**Finding the right biaxial strain in its plane for a chosen minimum direct gap in In4TeS3 (single layer)**

The question here is which biaxial strain in its plane brings the minimum direct gap of In4TeS3 (single layer) to 3.03 eV, within 0.02 eV. We answer it with GLLB-SC calculations in GPAW. The crystal structures were relaxed beforehand with PBE, a different method from the one used for these values. Only 0, +1, +2 and +3 % are available as settings for the runs.

The search opens at 0 %, with a result of 3.09 eV.

The opening run sat at one end of the range of settings, and its value was too high. With only one direction left to explore, we move to +2 %, which produces 2.89 eV.

The linear estimate from the last two runs is about +0.6 %. The nearest setting to that is +1 %, and the run there gives 2.99 eV.

The target of 3.03 eV turns out to lie in a gap between two neighbouring settings, 0 % and +1 %. Neither result is within the tolerance, so no setting qualifies. The closer one is +1 %, with 2.99 eV, and a straight-line estimate between them places the target at about +0.6 %.